Here the question is which of 13 crystals of four elements reaches a volume per atom of 21.27 Å³ within 0.60 Å³, answered by calculating one candidate at a time with PBEsol in the unnamed code.

For each candidate, the known mean atomic mass is given in the following table.

```json
[
  {"candidate": "CdCu2SnSe4", "structure": "I-42m", "mean atomic mass (u)": 84.3},
  {"candidate": "GePbB2O6", "structure": "R-3", "mean atomic mass (u)": 39.7},
  {"candidate": "Hf2SiGeO8", "structure": "Imm2", "mean atomic mass (u)": 48.8},
  {"candidate": "YSc4InN6", "structure": "Pm", "mean atomic mass (u)": 39.0},
  {"candidate": "V2SbTeS", "structure": "P2_1/m", "mean atomic mass (u)": 76.7},
  {"candidate": "Ni3Sb2PCl", "structure": "C2", "mean atomic mass (u)": 69.4},
  {"candidate": "Al5AgWMo", "structure": "P4/mmm", "mean atomic mass (u)": 65.3},
  {"candidate": "In5AsP2N2", "structure": "Cm", "mean atomic mass (u)": 73.9},
  {"candidate": "GaIn2As2P", "structure": "Cm", "mean atomic mass (u)": 80.0},
  {"candidate": "TiWSiC3", "structure": "P3m1", "mean atomic mass (u)": 49.3},
  {"candidate": "TaNbSi2C4", "structure": "P3m1", "mean atomic mass (u)": 47.3},
  {"candidate": "Rb2CuAuO2", "structure": "C2/m", "mean atomic mass (u)": 77.2},
  {"candidate": "NaLuRhSb", "structure": "F-43m", "mean atomic mass (u)": 105.7}
]
```

In earlier results for crystals of four elements, a higher mean atomic mass usually came with a larger volume per atom. Candidates were selected with this in mind.

For Ni3Sb2PCl, the first candidate, the result is 16.53 Å³. Below target. Next is GaIn2As2P, chosen for its higher mean atomic mass (80.0 u), with the result 25.28 Å³. A straight line through the last two results puts the target at a mean atomic mass of about 75.1 u. Of the remaining candidates, In5AsP2N2 comes nearest (73.9 u) and gives 21.33 Å³. This crystal is therefore the one sought, and the search ends here.